We look for the biaxial strain in the (001) plane that brings the strain normal to the plane of Zn3HgTe2Se2 (Pmm2) to 1.2 % (tolerance 0.1 %), using r2SCAN in VASP 6.6.1. Runs are possible only at -1, -0.5, +0.5 and +1 %.

At −0.5 %, the first result is 0.6 %. Because a crystal that is stretched in a plane usually gets thinner across it, a value that is too low calls for a step toward −1 %. That run yields 1.2 %. The result is close enough to the target of 1.2 %. The search stops here.